We search 11 crystals that contain nickel for one with a density of 10.47 g/cm³ to within 0.30 g/cm³, running PBEsol calculations in Quantum ESPRESSO one candidate at a time. Below, each candidate is listed with its mean atomic mass, which we already know.

```
candidate             mean atomic mass (u)
FeNiPt2 (P2/m)                      126.17
Ni2PdPtRu2Si3 (Amm2)                 78.36
FeNi2Au (R-3m)                       92.55
CoNi4Si10 (Immm)                     38.30
MnGaNi2 (Heusler)                    60.51
NiRu (P4/mmm)                        79.88
NiPd3Si2Ge2 (Pm)                     72.42
Fe2Ni4Pt3 (C2/m)                    103.52
Mn2NiCu (R3m)                        58.03
Ni4Si3Ge (P2_1)                      48.96
CaNi2As2 (I4/mmm)                    61.46
```

Earlier results give us a hint for crystals that contain nickel. Those whose mean atomic mass is higher mostly have a density that is higher, so we pick candidates with that in mind.

1. First up is MnGaNi2. Its density is 8.63 g/cm³.
2. Since the result is below the target, we pick a crystal with a higher mean atomic mass, namely NiPd3Si2Ge2 (72.42 u). It gives 8.27 g/cm³.
3. Against expectation, NiPd3Si2Ge2 ends up further from the target. The mean atomic mass is only part of the picture, and the search continues. Since the result is below the target, we pick a crystal with a higher mean atomic mass, namely NiRu (79.88 u). It gives 11.14 g/cm³.
4. The last two results, joined by a straight line, call for a mean atomic mass of about 78.14 u. We take Ni2PdPtRu2Si3, the nearest remaining match at 78.36 u, and get 10.29 g/cm³.

This crystal is the one we were looking for, and the search stops here.